One of 11 crystals that contain boron is wanted with a band gap of 2.0 eV, within 0.2 eV. Candidates are calculated one at a time with vdW-DF-cx, using Quantum ESPRESSO. The geometry of each crystal came from an earlier relaxation with r2SCAN+rVV10, a method other than the one used for the values here.

Each candidate comes with a known mean atomic mass, collected in the table below.

```
candidate	mean atomic mass (u)
BN (Fmm2)	12.41
AlB3P2N2 (P3m1)	18.67
AlB3Sb2N2 (P3m1)	41.37
InB2N3 (Fmm2)	29.74
GaB2N3 (Fmm2)	22.23
BN (wurtzite)	12.41
AlB2N3 (Fmm2)	15.10
BN (P6_3/mmc)	12.41
BN (zinc blende)	12.41
ScB2N3 (Fmm2)	18.10
BN (P-6m2)	12.41
```

For crystals that contain boron, previous calculations show that those with a higher mean atomic mass usually have a smaller band gap, and the search makes use of this trend.

The first candidate is AlB3Sb2N2, and its band gap comes out at 0.0 eV. The value lies below the target. A lower mean atomic mass is needed, and InB2N3, with 29.74 u, gives 2.0 eV. This result is close enough to the target of 2.0 eV, which makes this crystal the one sought.